To find the strain along a shortest lattice vector under uniaxial stress that gives TiBr2 (single layer) a minimum direct gap of 0.43 eV (within 0.01 eV), we ran a series of r2SCAN+rVV10 calculations in VASP 6.6.1. Only the settings -1.2, 0, +1.2 and +2.4 % can be used here, so any value in between has to be judged from these runs.

The first run, at 0 %, gives 0.49 eV.

Since the value is too high and one run says nothing about direction, we add a run at −1.2 %, which yields 0.55 eV.

Drawing a straight line through the last two results, the target falls at about +1.2 %. The nearest setting we can use is +1.2 %. It gives 0.43 eV.

That result is close enough to the target, and the search ends.